Aim of this series: the biaxial strain in the (001) plane giving Cu3Sn (Pmmn) a density of 8.76 g/cm³ within 0.01 g/cm³, found from runs with SevenNet-l3i5 in SevenNet 0.13.0. Runs were possible only at 0, +1.2, +2.4 and +3.6 %.

The first run, at 0 %, gave 8.91 g/cm³. So far the result was too high. It is known that stretching a crystal usually lowers its density. On that basis +1.2 % was chosen next. It gave 8.86 g/cm³. Fitting a straight line to the last two runs gave about +3.6 %. The closest setting on hand, +3.6 %, was run next and gave 8.74 g/cm³. The target lay between the results at +1.2 % and +3.6 %, so the next run was at +2.4 %, between them. It gave 8.80 g/cm³. The search stopped without success. Runs at the neighbouring settings +2.4 % and +3.6 % fell on either side of the target, 8.76 g/cm³, both outside the tolerance. +3.6 % was the closer, with 8.74 g/cm³. By linear interpolation the target corresponded to about +3.2 %.